The aim is to find the pressure at which the volume per atom of Co2PF (R-3m) reaches 9.54 Å³, within 0.01 Å³. Calculations with LDA in CP2K answer this. Each calculation must use one of the settings 0, 2, 4 and 6 GPa. Settings outside this list are not available.

At 0 GPa, the result is 9.82 Å³. It is known that pressure lowers the volume per atom. With the current value too high, this fixes the side on which the next setting lies. The run at 2 GPa gave 9.72 Å³. A linear estimate from the last two results points to about 5.6 GPa. The run at 6 GPa, the closest available setting, gives 9.53 Å³. This result lies within the tolerance, so the search ends here.